Which of 10 films that contain cadmium has an ionisation energy of 8.578 eV, within 0.070 eV? Ionisation energy is calculated for one candidate at a time with r2SCAN in VASP 6.6.1.

Table: band gap per candidate, from earlier calculations.

| candidate | crystal structure | film | band gap (eV) |
|---|---|---|---|
| CdBiS2Br(010) | C2/m | 6.0 Å | 1.31 |
| Cd3Se2S(100) | I-4m2 | 8.6 Å | 1.83 |
| MgCdTe2(11-20) | R3m | 9.2 Å | 2.38 |
| CdPbSeS(10-10) | P6_3mc | 10.7 Å | 1.84 |
| Zn2CdHg3Te6(010) | Cm | 20.1 Å | 0.96 |
| Zn2Cd3Se2S3(11-20) | R3m | 8.1 Å | 2.15 |
| CdSnO3(11-20) | R-3 | 8.2 Å | 1.69 |
| MgCdAsCl(11-20) | P3m1 | 4.4 Å | 1.69 |
| CdSb2(100) | Pna2_1 | 17.0 Å | 1.12 |
| CdF2(111) | fluorite | 15.6 Å | 3.83 |

For films that contain cadmium, earlier results indicate that the ionisation energy is mostly higher where the band gap is larger. Candidates are selected accordingly.

The first candidate is CdBiS2Br(010). Its ionisation energy is 5.864 eV. This is too low, so a crystal with a larger band gap is next: CdF2(111), with 3.83 eV. It gives 8.592 eV. This crystal is the one that was looked for.